The question is which pressure gives SnO2 (rutile) a density of 6.8 g/cm³, within 0.1 g/cm³. It was answered by calculations with PET-OMat-S in UPET. Calculations are available only at the following settings: 0, 5, 10 and 15 GPa.

The search begins at 10 GPa, which gives 7.0 g/cm³.

The value so far is too high. Since pressure raises the density, the next setting to try is 5 GPa, which gives 6.8 g/cm³.

The search is finished: the result lies within the tolerance, reached in two runs.